For CsCl (CsCl type), the thickness of a film with (110) faces is sought at which the electron affinity equals 1.25 eV to within 0.01 eV. Each run uses LDA in PySCF. The structures used here had been relaxed with PBEsol in a previous step. Calculations are available only at 5.8, 8.6, 11.5 and 14.4 Å.

The first run, at 5.8 Å, gives 1.27 eV. Settings on only one side remain after the first run, at an extreme setting, returned a value that is too high. Running 8.6 Å next gives 1.25 eV. With this result inside the tolerance, the search is complete after two runs.